The search covers 9 crystals that contain nitrogen. The target is a Young's modulus of 131 GPa with a tolerance of 8 GPa, and each candidate is calculated singly with MACE-MPA-0 in MACE 0.3.16. The table below lists the formation energy for each candidate. These values come from earlier calculations.

\begin{tabular}{lrr}
\hline
candidate & structure & formation energy (eV/atom) \\
\hline
Al5P4N & R3m & -0.622 \\
Hf2CrN3 & C2/c & -1.331 \\
YAlN2 & P-6m2 & -1.117 \\
Zr2HfNbN4 & R3m & -1.584 \\
Ta4VCr2N7 & C2/m & -0.852 \\
Li2GeSnN2O2 & Pc & -1.122 \\
Zr2HfCN2 & I4mm & -1.547 \\
HfTiN & Pmn2\_1 & -1.282 \\
Ti4Cr4CN7 & Amm2 & -1.003 \\
\hline
\end{tabular}

Earlier results for crystals that contain nitrogen show that the formation energy and the Young's modulus mostly move in opposite directions. This trend guides the choice of candidates. For the first candidate, Li2GeSnN2O2, the Young's modulus is 112 GPa. The target lies above this value. The next crystal should have a lower formation energy, and Hf2CrN3, at -1.331 eV/atom, is chosen. Its result is 253 GPa. The target lies below this value. The next crystal should have a higher formation energy, and HfTiN, at -1.282 eV/atom, is chosen. Its result is 246 GPa. The search ends without a match. The results so far and the rule that guided the search put the formation energy of the wanted crystal between -1.282 eV/atom and -1.122 eV/atom. None of the untried candidates falls in that range. The closest result was that of Li2GeSnN2O2, at 112 GPa.